For BeO (zinc blende), the biaxial strain in the (111) plane is sought at which the strain normal to the plane equals −0.35 % to within 0.05 %. The runs are done with r2SCAN in VASP. Runs are available only at -1.6, -0.8, +0.8 and +1.6 %.

The first run, at −0.8 %, gives 0.22 %. So far the value was too high. The next setting, +1.6 %, lies on the side indicated by the fact that a crystal that is stretched in a plane usually gets thinner across it. Its result was −0.45 %. The target lies between the results at −0.8 % and +1.6 %, so the next run is at +0.8 %. It gives −0.22 %. Settings +0.8 % and +1.6 % are next to each other and their results enclose the target of −0.35 %. Neither is close enough. The closer of the two is +1.6 %, at −0.45 %. On a straight line between them, the target lies near +1.25 %.